### Tuning the Young's modulus of Si3Ge3N8 (P-6) by share of Si replaced by Sn

We want the share of Si replaced by Sn at which Si3Ge3N8 (P-6) has a Young's modulus of 188.0 GPa, to within 6.0 GPa. The runs below use PET-OMat-S+D3(BJ) in UPET. For this question, the choice is limited to 0, 33.3, 66.7 and 100 %, since those are the only settings at which runs are possible.

At 100 %, the result is 126.7 GPa. We began at the edge of the range of settings, and the value fell short. The search can only continue on the remaining side, and the next candidate is 66.7 %, giving 134.2 GPa. Since the last step moved toward the target without reaching it, we go further, to 33.3 %, and obtain 184.8 GPa. This is acceptably close to the target of 188.0 GPa, so the search is complete.